For LiZnPTe4 (I-4), the share of Te replaced by Se is varied until the formation energy is -0.397 eV/atom within 0.010 eV/atom. Each run is a PBEsol calculation in VASP 6.6.1. Runs are possible only at 0, 25, 50, 75 and 100 %.

Starting at 25 %: -0.258 eV/atom. Too high, with no direction known from one run. Second run at 50 %: -0.327 eV/atom. A straight line through the last two runs reaches the target at about 75 %. The nearest available setting is 75 %, which gives -0.401 eV/atom. The search ends with this run, as the result lies within the tolerance.